The target is a lattice parameter a of 4.2941 Å for AlN (rock salt), within 0.0300 Å, and the setting to find is the share of Al replaced by In. The runs used MACE-MPA-0 in MACE. Settings other than 0, 25, 50, 75 and 100 % cannot be run.

Starting at 75 % gives 4.5779 Å. Too high. One point does not tell which way to move, so the next run is at 50 % and gives 4.4420 Å. Drawing a straight line through the last two results puts the target near 23 %. I ran the nearest setting, 25 %, and got 4.2899 Å. This meets the target of 4.2941 Å within the tolerance, and the search stops after three runs.